The goal is a mean nearest-neighbour distance of 3.334 Å for Rb2S (antifluorite), within 0.002 Å. We change the biaxial strain in the (001) plane and calculate the mean nearest-neighbour distance with PBEsol, using Quantum ESPRESSO. Pick the setting from this list: -1.6, -0.8, 0, +0.8 and +1.6 %. Other values cannot be run.

The first run is at 0 %. It gives 3.310 Å. The current value is too low. Because stretching a crystal usually moves its atoms apart, the next setting is +0.8 %. This run gives 3.322 Å. A straight line through the last two runs reaches the target at about +1.60 %. The nearest available setting is +1.6 %. It gives 3.333 Å. The result is within the tolerance. The search is done.